**Setting the density of Mn2TeSe (P-6m2) by variation of biaxial strain in the (0001) plane**

Using PET-OMat-S in UPET 0.3.1, runs on Mn2TeSe (P-6m2) are made at several values of biaxial strain in the (0001) plane until the density comes to 6.13 g/cm³, within 0.01 g/cm³. The accessible settings are limited to -1.6, -0.8, 0, +0.8 and +1.6 %, and the answer is therefore confined to these values.

The initial run at -0.8 % returned 6.27 g/cm³. Given that stretching a crystal usually lowers its density, a value that is too high indicates on which side the next setting should lie. Accordingly, 0 % was chosen and gave 6.20 g/cm³.

A linear estimate from the last two results places the target near +0.80 %. The run at +0.8 %, the closest setting available, gave 6.13 g/cm³. This meets the target of 6.13 g/cm³: at +0.8 %, the result is 6.13 g/cm³. The search took three runs.